Here we go through 8 crystals of space group I-42d that contain sulfur, calculating the minimum optical phonon frequency of one at a time with r2SCAN in the unnamed plane-wave code, until one reaches 122.6 cm⁻¹ within 4.0 cm⁻¹.

Here are the mean nearest-neighbour distances of the candidates, from calculations done before.

```
candidate	mean nearest-neighbour distance (Å)
InAgS2	2.50
LiAlS2	2.30
LiGaS2	2.32
LiInS2	2.45
ZnBeS2	2.17
AlAgS2	2.34
ScCuS2	2.35
LiBS2	2.06
```

For crystals of space group I-42d that contain sulfur, earlier results suggest that as the mean nearest-neighbour distance rises, the minimum optical phonon frequency tends to fall. That helps in choosing which candidate to try.

1. The search begins with LiAlS2. Its calculated minimum optical phonon frequency is 139.3 cm⁻¹.
2. Too high, so we pick a larger mean nearest-neighbour distance. For ScCuS2, with 2.35 Å, we get 65.4 cm⁻¹.
3. Linear estimation from the last two results points to a mean nearest-neighbour distance of about 2.31 Å. Next is LiGaS2, closest at 2.32 Å, giving 122.3 cm⁻¹.

The search ends here, since this crystal is the one sought.